**Searching crystals that contain indium for a target band gap**

Which of 11 crystals that contain indium has a band gap of 0.55 eV, to within 0.10 eV? The band gap is calculated for one candidate at a time, with rSCAN in VASP 6.6.1. The geometries come from an earlier relaxation with PBEsol. The following table gives the known mean atomic mass for each candidate.

| candidate | mean atomic mass (u) |
|---|---|
| ScAlInN3 (I4mm) | 38.13 |
| ScAlIn2O6 (P-6m2) | 39.76 |
| InAu (R-3m) | 155.89 |
| InBSbAs (R3m) | 80.58 |
| InAu4As (F-43m) | 162.94 |
| GaInN2 (P6_3mc) | 53.14 |
| ScInN2 (R-3m) | 46.95 |
| MgGaInSnN4 (Pm) | 47.95 |
| V2InTlO6 (R3) | 51.71 |
| Al2InN3 (P3m1) | 35.13 |
| GaInN2 (Cm) | 53.14 |

For crystals that contain indium, previous calculations suggest that as the mean atomic mass rises, the band gap tends to fall. We choose the next candidate on that basis. The first candidate is InAu, whose band gap comes out at 0.00 eV. The value lies below the target, and the next choice is therefore InBSbAs, with a lower mean atomic mass of 80.58 u. Its result is 0.00 eV. Since the value is too low, we try GaInN2 (P6_3mc), whose mean atomic mass is lower at 53.14 u. The result is 0.62 eV. This is the crystal we were looking for, so the search stops here.